Which of 9 crystals with the antifluorite structure has a maximum zone-centre phonon frequency without LO shift of 133.3 cm⁻¹, within 5.0 cm⁻¹? The maximum zone-centre phonon frequency without LO shift is calculated for one candidate at a time with MACE-MPA-0 in MACE. The following table gives the mean atomic mass of every candidate, which is known in advance.

| candidate | mean atomic mass (u) |
|---|---|
| In2Pt | 141.57 |
| Mg2Pb | 85.27 |
| Mg2Si | 25.56 |
| Mg2Ge | 40.41 |
| Mg2Sn | 55.77 |
| V2Ni | 53.53 |
| Be2C | 10.01 |
| Al2Pt | 83.01 |
| Mg2C | 20.21 |

In earlier results for crystals with the antifluorite structure, the maximum zone-centre phonon frequency without LO shift mostly falls as the mean atomic mass rises, so that a higher mean atomic mass goes with a lower maximum zone-centre phonon frequency without LO shift. The candidates are chosen accordingly.

The first candidate is V2Ni, with a calculated maximum zone-centre phonon frequency without LO shift of 193.4 cm⁻¹. The result is above the target. The search therefore moves to a crystal with a higher mean atomic mass, Al2Pt (83.01 u), which gives 282.7 cm⁻¹. The calculation for Al2Pt did not follow the rule of thumb and moved away from the target. This means the mean atomic mass does not account for everything, and further candidates are tried. To bring the value down, the next candidate should have a higher mean atomic mass. The choice is In2Pt, at 141.57 u, which gives 129.8 cm⁻¹. That meets the target of 133.3 cm⁻¹ within the tolerance, and the search stops after three runs.